**A screen of crystals that contain selenium by formation energy**

Which of 12 crystals that contain selenium has a formation energy of -0.7139 eV/atom, within 0.0400 eV/atom? The formation energy is calculated for one candidate at a time. The calculations use PBE+D3(BJ) in GPAW.

The table below shows the known mean atomic mass of each candidate.

\begin{tabular}{lrr}
\hline
candidate & structure & mean atomic mass (u) \\
\hline
NbSeS & R3m & 67.98 \\
Zr4Se3S5 & Pm & 63.51 \\
Ti2W2Se5S3 & Pm & 79.54 \\
BiSe & P2\_1/c & 143.98 \\
Ge2Sn2TeSe3S4 & P3m1 & 72.95 \\
Al4Te2SeS & P3m1 & 59.27 \\
TaSnSe2S2 & C2/m & 86.95 \\
HfTi4Se5S5 & P3m1 & 61.67 \\
ZrTiSe4 & P2/m & 75.83 \\
Sb6TeSe5 & P3m1 & 104.42 \\
InSb3Te3Se3 & Pm & 109.98 \\
Ta2W2Se7S & Cm & 109.54 \\
\hline
\end{tabular}

The choice is guided by earlier results. In crystals that contain selenium, the mean atomic mass and the formation energy mostly rise together. A higher mean atomic mass points to a higher formation energy. Ti2W2Se5S3 is calculated first. The result is -0.8482 eV/atom. That is too low. So the next crystal should have a higher mean atomic mass. The choice is TaSnSe2S2, with a mean atomic mass of 86.95 u. It gives -0.6816 eV/atom. The search ends here. This crystal is the one sought.